**Screening crystals that contain gallium for a specified density of states near the Fermi level**

Which of 9 crystals that contain gallium has a density of states near the Fermi level of 0.143 states/eV per atom, within 0.007 states/eV per atom? The density of states near the Fermi level is calculated with PBE+D3(BJ) in CP2K 2026.2, one candidate at a time. Before these calculations, each structure was relaxed with PBE.

For all candidates the mean atomic mass is known and listed below.

```
candidate	structure	mean atomic mass (u)
Ga2Sb3AsP4	R3m	70
AlGa3Sb2N2	Pmm2	63
Ga2AsN	P3m1	57
LaGaSe3	cubic perovskite	89
Ga2CO	P3m1	42
Ga2Au2SeS3	Pm	89
GaInAsN	R3m	68
Ga3AsN2	I-4m2	52
Ga2In2SbN3	Pm	67
```

The choice is guided by earlier results for crystals that contain gallium: a higher mean atomic mass usually comes with a higher density of states near the Fermi level.

Starting with LaGaSe3 gives a density of states near the Fermi level of 0.329 states/eV per atom. This is too high, so the next candidate has a lower mean atomic mass: Ga2AsN, with 57 u. It gives 0.143 states/eV per atom. This meets the target within the tolerance, so the search ends here with this crystal.